Finding a desired mean nearest-neighbour distance among crystals of four elements

This search covers 11 crystals of four elements. We seek a mean nearest-neighbour distance of 1.9237 Å within 0.0200 Å. Each candidate is calculated in turn with PET-OMat-S in UPET. The mean atomic mass is known for every candidate. It is listed below.

```
candidate    structure  mean atomic mass (u)
Mn3Cu3AsP2       P-62m                 54.70
Na2PtGeO4        P-3m1                 47.21
YScAl2O6         P-3m1                 28.38
ZrCo6Si4Ge2       P3m1                 54.03
Zn3Sn5SeS7        P3m1                 68.32
Ba2AgAuP2        P-6m2                106.91
Sc3Al3Ga2Pt      P-62m                 61.15
Co2PdPtSi4          Pm                 66.46
In2Ni6CuAu3       Pmm2                103.02
Mn3Fe6Si2Ge       Immm                 52.39
HfNbCN          I4_1md                 74.35
```

For crystals of four elements, mean atomic mass and mean nearest-neighbour distance mostly rise together in earlier results. A higher mean atomic mass therefore suggests a larger mean nearest-neighbour distance.

The search begins with HfNbCN, which gives 2.2352 Å. Too high, so a crystal with a lower mean atomic mass is tried: Na2PtGeO4, at 47.21 u, which gives 2.1393 Å. This is too high, so a crystal with a lower mean atomic mass is next: YScAl2O6, with 28.38 u. It gives 1.9374 Å. The result is close enough to 1.9237 Å, so this is the crystal looked for.